The aim is a density of 5.759 g/cm³ (tolerance 0.010 g/cm³) for BaTiO3 (Amm2), to be reached by varying the biaxial strain in the (001) plane. Calculations use PBE in CP2K 2026.2. No setting other than -2.4, -1.6, -0.8 and 0 % can be sampled.

At 0 %, the initial calculation yields 5.735 g/cm³.

The value obtained so far is too low. It is known that stretching a crystal usually lowers its density, so the search moves to −0.8 % and obtains 5.803 g/cm³. No available setting meets the tolerance. The target 5.759 g/cm³ falls between the results for −0.8 % and 0 %, of which 0 % comes closest at 5.735 g/cm³, and a straight line between them reaches the target near −0.28 %.